The question considered here is which biaxial strain in its plane gives GeSnSb4Te8 (single layer) a band gap of 0.297 eV, to within 0.010 eV. It is answered with LDA calculations carried out in FLEUR MaX-R8.1. The crystal structures had been relaxed beforehand with PBEsol. The set of settings at which calculations were possible is limited to 0, +1, +2 and +4 %.

The first calculation, at 0 %, gives 0.456 eV. A value that is too high at an extreme setting leaves only one direction open. Accordingly, +1 % was examined next, and it gave 0.375 eV.

On a linear estimate from the last two points, the target should be reached at roughly +2.0 %. At +2 %, the nearest setting available, the calculation gives 0.300 eV. The result is therefore within the tolerance, and the search concludes.

All of the calculations mentioned in the preceding paragraphs are summarised below in chronological order.

| strain (%) | band gap (eV) |
|---|---|
| 0 | 0.456 |
| 1 | 0.375 |
| 2 | 0.300 |